Question: at which strain along [001] under uniaxial stress does the effective electron mass of NbVMoO8 (Cm) reach 1.075 mₑ, within 0.007 mₑ? Calculations with PBEsol in VASP answer it. Settings are limited to -1, 0, +1 and +2 %.

Starting at 0 % gives 1.030 mₑ.

This is below the target. With a single run the direction is unclear, so -1 % is tried next: 0.985 mₑ.

The linear estimate from the last two runs is about +1.0 %, so the next run is at +1 %, the nearest setting: 1.074 mₑ.

The result is within tolerance, which ends the search after three runs.